**Which of the crystals that contain tellurium has the wanted density**

Let's find which of 11 crystals that contain tellurium reaches a density of 4.172 g/cm³, within 0.200 g/cm³. The density of each candidate comes from MACE-MPA-0 in MACE, one at a time. We start with the mean atomic mass, which is known for all of them.

| candidate | structure | mean atomic mass (u) |
|---|---|---|
| Hg6TeSe2S3 | P3m1 | 132.1 |
| Ca2GaAgTe4 | I-42m | 96.0 |
| MgZn2Te3 | P-3m1 | 89.6 |
| EuZnTe2 | R-3m | 118.1 |
| Mg3Zn2CdTe6 | P31m | 90.1 |
| ZnBe3TeSe2S | Cm | 51.3 |
| LuTe | WC type | 151.3 |
| Y2PTe2S | P-3m1 | 82.7 |
| NiCuTeSe | R3m | 82.2 |
| SrAlGaTe4 | I222 | 99.2 |
| Hg5Te2SeS2 | I4mm | 140.1 |

We can lean on what is known for crystals that contain tellurium. There, those with a higher mean atomic mass have mostly shown a higher density, and this guides the choice.

For the first run we take EuZnTe2 and get 6.583 g/cm³. The value is above the target, so we move to NiCuTeSe, with its lower mean atomic mass of 82.2 u. It gives 7.552 g/cm³. The rule of thumb doesn't hold for NiCuTeSe: the result got further from the target, so other things matter besides the mean atomic mass. We're over the target, so the next candidate should have a lower mean atomic mass. ZnBe3TeSe2S has 51.3 u, and it comes out at 4.340 g/cm³. This is close enough to the target of 4.172 g/cm³, so the search can stop with this crystal.